## Screening crystals that contain strontium by linear thermal expansion coefficient at 300 K

This exercise looks for a linear thermal expansion coefficient at 300 K of 12.9 ×10⁻⁶/K, within 0.5 ×10⁻⁶/K, among 11 crystals that contain strontium. Candidates are run one after the other with PET-OMAD-S in UPET 0.3.1. Previous calculations provide the bulk modulus of each candidate. The table lists them.

| candidate | structure | bulk modulus (GPa) |
|---|---|---|
| SrSi2 | I4_1/amd | 54.9 |
| SrAlSiH | P3m1 | 52.1 |
| SrLi | CsCl type | 12.2 |
| Sr2RuH6 | Fm-3m | 48.4 |
| Ba2SrAl3Ge3H3 | R3 | 47.9 |
| SrO | rock salt | 88.3 |
| SrCaRu4P4 | Cmmm | 80.9 |
| SrAu2Si2 | I4/mmm | 93.0 |
| Sr2HN | R-3m | 45.4 |
| SrWS4 | I4_1/a | 37.4 |
| BaSrCl4 | P4/mmm | 35.5 |

Among crystals that contain strontium, a higher bulk modulus has mostly gone with a smaller linear thermal expansion coefficient at 300 K in earlier results. The search uses this to choose candidates. The first candidate is Sr2RuH6. Its linear thermal expansion coefficient at 300 K comes out as 17.1 ×10⁻⁶/K. The value is too high. SrSi2, with a higher bulk modulus of 54.9 GPa, comes next and gives 21.1 ×10⁻⁶/K. With SrSi2 the result got worse, contrary to the rule of thumb. This shows that the bulk modulus is only a rough guide. We continue. Since the value is above the target, the next choice is SrO, whose bulk modulus is higher at 88.3 GPa. The result is 12.8 ×10⁻⁶/K. The search ends with this crystal, which meets the target after three runs.